### Selecting from crystals that contain oxygen by minimum direct gap

Given 10 crystals that contain oxygen, we look for one whose minimum direct gap equals 2.3 eV within 0.1 eV, calculating candidates one by one with PBEsol in Quantum ESPRESSO. The table lists the formation energy of every candidate, taken from earlier calculations.

| candidate | formation energy (eV/atom) |
|---|---|
| SrTiIn2O6 (R32) | -2.073 |
| La2ZnO4 (I4/mmm) | -2.822 |
| CdTiO3 (Pnma) | -2.325 |
| HfTi2Pb3O9 (Cmmm) | -2.440 |
| ZrSi2GeO8 (I-42m) | -2.404 |
| Be3B2O6 (P4_2/mnm) | -2.444 |
| BaLi2MgP2O8 (P-3m1) | -2.630 |
| Ba2Sc4ZrHfO12 (Pm) | -3.396 |
| CsRbO2 (Imm2) | -1.092 |
| RbTaO3 (C2/m) | -2.685 |

In earlier results for crystals that contain oxygen, crystals with a higher formation energy mostly have a smaller minimum direct gap. This rule, which applies to crystals that contain oxygen, directs the search. The first run concerns ZrSi2GeO8 and gives 3.5 eV. The result exceeds the target. We therefore choose SrTiIn2O6, whose formation energy is higher (-2.073 eV/atom), and obtain 2.1 eV. The line through the two most recent results reaches the target near a formation energy of -2.120 eV/atom. We take CdTiO3 (-2.325 eV/atom) and obtain 2.2 eV. The search therefore ends with this crystal.